### Dependence of the volume per atom of ZrO2 (fluorite) on pressure

Calculations with PET-OMat-S in UPET 0.3.1 were used to establish at which pressure the volume per atom of ZrO2 (fluorite) comes to 11.03 Å³, with a tolerance of 0.01 Å³. Of all conceivable settings, runs are possible only at 0, 1.5, 3 and 6 GPa.

An initial calculation at 6 GPa resulted in 10.90 Å³. It is known that pressure lowers the volume per atom. Because the current value is too low, 3 GPa was chosen next, and it yielded 11.03 Å³. This is within the tolerance of the target, and the search was ended after two runs.